Finding the biaxial strain in the (0001) plane that gives MgCdC2O6 (R-3) the wanted minimum direct gap

To find out which biaxial strain in the (0001) plane brought the minimum direct gap of MgCdC2O6 (R-3) to 4.48 eV (within 0.01 eV), I did a series of calculations in GPAW 26.7.0 with PBE. I was limited to runs at -1.5, -1, -0.5 and 0 %, so no intermediate settings were tried.

I started at 0 %, which gave 4.36 eV.

The result from the first run, made at an end setting, was too low. Because no setting existed past that end, the search could only continue in one direction, and −0.5 % gave 4.40 eV.

A straight line through the last two runs reached the target at about −1.50 %. The nearest available setting was −1.5 %, which gave 4.48 eV.

That matched the target of 4.48 eV within the tolerance, so I stopped.